# Setting strain along [001] under uniaxial stress so that Mn2ZnO4 (I4_1/amd) has the wanted density

Target: a density of 5.25 g/cm³ for Mn2ZnO4 (I4_1/amd), with a tolerance of 0.01 g/cm³. The setting to vary is the strain along [001] under uniaxial stress, and the calculations use PBEsol in VASP. We can only run the calculations at -2.4, -1.2, 0, +1.2 and +2.4 %.

The first run, at +2.4 %, gives 5.22 g/cm³.

So far the result is too low. We know that stretching a crystal usually lowers its density, so the next run uses +1.2 %. It gives 5.25 g/cm³. That is within the tolerance, and the search ends after two runs.